**Selecting from crystals of space group P4/nmm by Debye temperature**

Which of 14 crystals of space group P4/nmm has a Debye temperature of 489.79 K, to within 10.00 K? We calculate the Debye temperature with PET-OMat-S in UPET 0.3.1, one candidate at a time. From earlier calculations, the candidates have these values of volume per atom:

| candidate | volume per atom (Å³) |
|---|---|
| ZrCuPb2 | 22.1 |
| Mn2GaCo4Si | 11.4 |
| YMnGa | 19.8 |
| ZrAl2Cu | 16.7 |
| YTiGa | 21.8 |
| HfNbN | 14.2 |
| KMgSb | 32.6 |
| KMgAs | 27.5 |
| CoAg | 14.4 |
| TaSN | 12.9 |
| CoRu | 12.4 |
| CaClF | 17.7 |
| ZrAg | 20.3 |
| NiPd | 13.1 |

Earlier results for crystals of space group P4/nmm show that those with a larger volume per atom mostly have a lower Debye temperature. This guides the choice of the next candidate.

We calculate TaSN first and obtain 417.96 K. That is too low, so next we take a crystal with a smaller volume per atom: Mn2GaCo4Si, whose volume per atom is 11.4 Å³. It gives 519.48 K. The linear estimate from the last two results places the target near a volume per atom of 11.8 Å³. The closest remaining candidate is CoRu, at 12.4 Å³, which yields 494.99 K. So this crystal is the answer, matching 489.79 K closely enough.